This search examines 15 crystals that contain tungsten for a Sommerfeld coefficient of 1.1 mJ/(K²·mol of atoms), with a tolerance of 0.1 mJ/(K²·mol of atoms). Each candidate is calculated individually with PBEsol+DMFT, using w2dynamics 1.1.5 on the bands of Quantum ESPRESSO 7.5. The calculations were performed on structures that had been relaxed with r2SCAN beforehand. The calculations assume a paramagnet at 600 K.

The table below lists the quasiparticle mass enhancement of the candidates, taken from earlier calculations.

```
candidate  structure  mass enhancement
TiTa2W       Heusler               1.1
NbW2Si6         Fmmm               1.0
NbW             Cmmm               1.0
VW2           I4/mmm               1.1
VW3            Fm-3m               1.1
ZrNb2WN4        P3m1               1.0
Nb2W2CN3        P3m1               1.1
VW             Fd-3m               1.2
WMo3           Fm-3m               1.1
TiAlWMo         P4mm               1.1
Ru2WMo        P4/mmm               1.1
Al10WMo         P312               1.0
Ni4W            I4/m               1.4
WMo        CsCl type               1.1
VW2Si6          Fmmm               1.1
```

For crystals that contain tungsten, earlier results indicate that the Sommerfeld coefficient is mostly larger where the quasiparticle mass enhancement is larger. This trend is used to choose the next candidate.

1. The first calculation, for Al10WMo, gives 0.4 mJ/(K²·mol of atoms).
2. As the result falls short of the target, the next candidate should have a larger quasiparticle mass enhancement. VW2, at 1.1, is chosen and yields 1.1 mJ/(K²·mol of atoms).

This crystal therefore meets the target of 1.1 mJ/(K²·mol of atoms), and the search concludes after two runs.